The aim is to identify, among 10 crystals that contain indium, one with a band gap of 3.632 eV (within 0.060 eV), calculating candidates one after another with r2SCAN in the unnamed plane-wave code. Prior to computing the properties, each structure was relaxed with PBE.

Each candidate's mean atomic mass, known before the search, is shown below.

\begin{tabular}{lrr}
\hline
candidate & structure & mean atomic mass (u) \\
\hline
ScInO3 & P-3m1 & 41.6 \\
Sr4In2PN & Amm2 & 78.1 \\
InAg6Bi & Pmm2 & 121.4 \\
AlIn2Sb3 & P3m1 & 103.7 \\
ScAlIn2N4 & Cm & 44.7 \\
In5As2P3 & Cm & 81.7 \\
Sc2GaInO6 & Cm & 37.0 \\
GaInGeSe4 & I-4m2 & 81.9 \\
InCo4Ni2Sb & R-3m & 73.7 \\
Mn3Ga2InNi6 & P-3m1 & 64.3 \\
\hline
\end{tabular}

Among crystals that contain indium, a higher mean atomic mass has mostly gone with a smaller band gap in earlier results, and the choice of candidates follows this trend. The first candidate is Sr4In2PN, with a calculated band gap of 0.000 eV. Below target. Next is Sc2GaInO6, chosen for its lower mean atomic mass (37.0 u), with the result 3.651 eV. This crystal is therefore the one sought, and the search ends here.